The task is to find, among 12 crystals that contain phosphorus, a crystal with a maximum zone-centre phonon frequency without LO shift of 294.3 cm⁻¹ within 8.0 cm⁻¹. We calculate one candidate after another with SevenNet-0, using SevenNet 0.13.0. Earlier calculations give the bulk modulus of each candidate, as listed below.

\begin{tabular}{lr}
\hline
candidate & bulk modulus (GPa) \\
\hline
CuPTe2 (P-4m2) & 39.24 \\
Ga8Sb3As2P3 (Pm) & 52.94 \\
AlP (zinc blende) & 86.05 \\
GaIn3Sb2P2 (R3m) & 42.14 \\
CaIn2SbP (P6\_3mc) & 38.90 \\
In3As2P (C222\_1) & 46.44 \\
In6AsP5 (R3) & 54.95 \\
Ga7As2P3N2 (Cm) & 66.54 \\
Sc8P3I3 (C2/m) & 58.70 \\
InB3Sb2P2 (R3m) & 86.83 \\
HfTiPC (P4/mmm) & 192.54 \\
Al3Ga2As4P (R3m) & 67.48 \\
\hline
\end{tabular}

Among crystals that contain phosphorus, a higher bulk modulus mostly goes with a higher maximum zone-centre phonon frequency without LO shift, according to earlier results. This guides which candidate I pick next.

The search opens with In6AsP5, which gives 318.2 cm⁻¹.

To bring the result down, we look for a crystal with a lower bulk modulus. In3As2P, at 46.44 GPa, gives 292.9 cm⁻¹.

That is close enough to 294.3 cm⁻¹, and the search ends with this crystal.